**Finding the strain along [0001] under uniaxial stress at which Al2GaInN4 (P3m1) reaches a target mean nearest-neighbour distance**

The task is to bring the mean nearest-neighbour distance of Al2GaInN4 (P3m1) to 1.940 Å, within 0.001 Å, by changing the strain along [0001] under uniaxial stress. Each run is a PET-MAD-S 1.6 calculation in UPET. The choice is limited to 0, +1, +2 and +3 %. A run at a setting in between is not possible.

We start at 0 %. The result is 1.927 Å. The last run gives a value that is too low. The next setting follows from the fact that stretching a crystal usually moves its atoms apart. It is +2 %, and it gives 1.940 Å. That is within the tolerance, so the search stops here.